Problem: which of 16 crystals of space group Pm has a band gap of 1.1 eV, to within 0.1 eV? We calculate the band gap with HSE06@PBE in GPAW, one candidate at a time. The crystal structures had been relaxed with PBEsol before these calculations. For each candidate we already have the mean atomic mass, which is shown here.

| candidate | mean atomic mass (u) |
|---|---|
| Al2GaInSbAsP2 | 62 |
| Zn3WN4 | 55 |
| MgZn2CdTe4 | 97 |
| Al2Ga5InAs8 | 70 |
| TaNbO5 | 51 |
| Zn2CdHgSe2S2 | 83 |
| AlGaSbAs | 73 |
| Cd10Te8SeS | 113 |
| YAlGa2As4 | 69 |
| Zn8Cd2TeSeS8 | 61 |
| Na2PNO6 | 19 |
| ZnBe3SO3 | 22 |
| Mg3CdHg4O8 | 70 |
| Zn3CdTe4 | 102 |
| Pb6Te2Se3S | 147 |
| SiC2N4 | 15 |

In earlier work on crystals of space group Pm, crystals with a higher mean atomic mass mostly had a smaller band gap. We rely on this trend, within crystals of space group Pm, to pick the next candidate.

1. Starting with Zn2CdHgSe2S2, we find a band gap of 1.4 eV.
2. The value exceeds the target. Next is MgZn2CdTe4, with a higher mean atomic mass, namely 97 u. The calculation gives 1.9 eV.
3. For MgZn2CdTe4 the rule of thumb fails, since its result lies further from the target. Other factors besides the mean atomic mass matter, and the search continues. Since the last result exceeded the target, Cd10Te8SeS was tried next, as its mean atomic mass of 113 u was higher. It gave 1.1 eV.

We have found the crystal we were looking for, after three runs.